Lattice parameter c of CaZrIr6Si4 (P6/mmm) as a function of pressure

The aim was to find the pressure at which the lattice parameter c of CaZrIr6Si4 (P6/mmm) reached 7.366 Å, within 0.003 Å. This was answered with PBE calculations in GPAW. Only the settings 0, 3, 6 and 9 GPa were available for the runs.

The first run, at 3 GPa, gave 7.391 Å. The value so far was too high. Since pressure usually shortens the lattice parameters, the next run used 9 GPa, which gave 7.346 Å. The last two runs, joined by a straight line, met the target near 6.3 GPa. The next run used 6 GPa, as near as was available, and gave 7.368 Å. The result fell within the tolerance, and no further runs were needed.